Among 11 crystals of space group I-4, I looked for one with a band gap of 1.776 eV, within 0.200 eV, calculating the band gap with PBE+D3(BJ) in CP2K 2026.2 for one candidate at a time. All structures had first been relaxed with PBEsol, and the calculations were made on those.

Each candidate's mean atomic mass, known in advance, is given below:

| candidate | mean atomic mass (u) |
|---|---|
| BPO4 | 17.6 |
| BAsO4 | 25.0 |
| Zn2CdHgTe4 | 119.3 |
| BNO4 | 14.8 |
| Cd4SiSnO8 | 51.7 |
| SnSiO4 | 35.1 |
| Mg4SiSnO8 | 26.6 |
| Al4GaAsP4 | 37.6 |
| AlGa4As5 | 68.0 |
| Li2GePbS4 | 52.7 |
| Ga4InAs5 | 76.8 |

Among crystals of space group I-4, a higher mean atomic mass has mostly gone together with a smaller band gap in earlier results, and this guided the search.

The first calculation, for AlGa4As5, gave 0.661 eV. Since this falls short of the target, I turned to a crystal with a lower mean atomic mass, namely Li2GePbS4 (52.7 u), and obtained 1.141 eV. The last two results, taken on a straight line, point to a mean atomic mass of about 32.5 u. With 35.1 u, SnSiO4 comes nearest of the remaining candidates, and its result was 3.431 eV. Joining the last two results by a straight line suggests a mean atomic mass of about 47.8 u. I took Cd4SiSnO8 (51.7 u), the nearest of those left, and obtained 1.047 eV. A straight line through the last two results puts the target at a mean atomic mass of about 46.6 u. Of the candidates left, Al4GaAsP4 comes nearest, at 37.6 u, and it gave 1.646 eV. This is the crystal sought. The search took five runs in total.